# Screening crystals that contain lithium by density: a guide for beginners

This search asks which of 11 crystals that contain lithium reaches a density of 3.449 g/cm³, with a tolerance of 0.200 g/cm³. The calculations use r2SCAN in the unnamed code and treat the candidates one by one.

To guide the search, we use the mean atomic mass, which is already known for every candidate and is listed in the following table.

| candidate | structure | mean atomic mass (u) |
|---|---|---|
| Li4Mn3FeAs4O16 | Pm | 29 |
| Li3P | P6_3/mmc | 13 |
| LiIr2Si | Heusler | 105 |
| LiC6 | P6/mmm | 11 |
| Li4VCO6 | C2 | 16 |
| Li4ZrCO6 | C2 | 19 |
| KNa2LiO2 | I4mm | 21 |
| LiNiBC | P4/nmm | 22 |
| Li2AgBi | F-43m | 83 |
| LiIn | CsCl type | 61 |
| Li4Mg3Hg | Im-3m | 38 |

Earlier results for crystals that contain lithium show that those with a higher mean atomic mass mostly have a higher density as well, and we can use this to guide our choice. We begin with Li2AgBi, whose density comes out as 7.012 g/cm³. This is too high, so we next try a crystal with a lower mean atomic mass: LiIn, whose mean atomic mass is 61 u. It gives 5.259 g/cm³. Estimate by straight line: mean atomic mass ≈ 38 u. Next Li4Mg3Hg (38 u): 3.294 g/cm³. With this result we have found the crystal we were after, and no further calculations are needed. In total, the search for 3.449 g/cm³ took three runs.